Finding the biaxial strain in the (0001) plane that gives W2TeSe2S (P3m1) the wanted volume per atom

Our question is this: which biaxial strain in the (0001) plane brings the volume per atom of W2TeSe2S (P3m1) to 21.498 Å³, to within 0.040 Å³? To find out, we run calculations with r2SCAN+D3(BJ) in VASP. The available settings are -0.8, 0, +0.8 and +1.6 %, and runs can only be done at these values.

The calculation at 0 % comes first and gives 20.982 Å³.

So far the value is too low. Here some physics helps: stretching a crystal usually gives it more volume. Following that, we try +1.6 % and get 21.522 Å³.

We have hit the target of 21.498 Å³ closely enough, so no more runs are needed. In total the search took two runs.